## Strain along the line at right angles to a shortest lattice vector under uniaxial stress as a control on the band gap of InSe (single layer)

This section traces a search for the strain along the line at right angles to a shortest lattice vector under uniaxial stress at which the band gap of InSe (single layer) equals 2.858 eV, within 0.010 eV, based on PBE0@PBE calculations performed in GPAW 26.7.0. The structures used here had previously been relaxed with PBE. It should be kept in mind that the calculations were restricted to -1.2, 0, +1.2 and +2.4 %.

Starting at 0 %, the result is 2.775 eV. The value is too low, but with only one point the direction is unclear. A run at -1.2 % gives 2.851 eV. The value falls within the tolerance, and the search stops here, having used two runs.